For AlInPt (half-Heusler), the biaxial strain in the (001) plane is sought at which a mean nearest-neighbour distance of 2.6940 Å is obtained, with a tolerance of 0.0010 Å. All runs were carried out with PBEsol in GPAW. The set of settings for which runs are possible is limited to 0, +1.2, +2.4 and +3.6 %.

The initial run is performed at 0 % and gives 2.6643 Å. It is known that stretching a crystal usually moves its atoms apart. With the value so far too low, +1.2 % was therefore calculated next, giving 2.6726 Å. The straight line through the two latest values crosses the target at roughly +4.3 %. Accordingly, +3.6 % is chosen as the nearest available setting, and 2.6941 Å is obtained. The target value, 2.6940 Å, is thus reached within the tolerance, and the search was stopped.